Search among crystals that contain selenium for a given minimum direct gap

The question is which of 11 crystals that contain selenium reaches a minimum direct gap of 2.275 eV, with a tolerance of 0.070 eV. Candidates are calculated individually with AM05 in SIESTA 5.4.2. The candidates and their known mean atomic mass are as follows.

| candidate | mean atomic mass (u) |
|---|---|
| InCd2AgSe4 (I-42m) | 95.42 |
| Pb2TeSe (R-3m) | 155.24 |
| InSbSe2 (P3m1) | 98.63 |
| Mg3ZnSe4 (P-43m) | 56.77 |
| GeSe2 (I-42d) | 76.86 |
| Na2Se (Pn-3m) | 41.65 |
| Na4SeS (P4/mmm) | 33.83 |
| Sc2Se3 (R-3c) | 65.37 |
| Zr3HfSe8 (P1) | 90.33 |
| Cd2SeS (P3m1) | 83.96 |
| NaBiSeS (R3m) | 85.75 |

The candidates are crystals that contain selenium. For such crystals that contain selenium, earlier results link a higher mean atomic mass with a smaller minimum direct gap in most cases. The choice relies on this link.

The first calculation, for Sc2Se3, yields a minimum direct gap of 1.165 eV. Since the value is below the target, a crystal with a lower mean atomic mass is chosen next. This is Na4SeS (33.83 u), which gives 2.303 eV. The result matches the target of 2.275 eV within the tolerance, so this crystal is the one sought.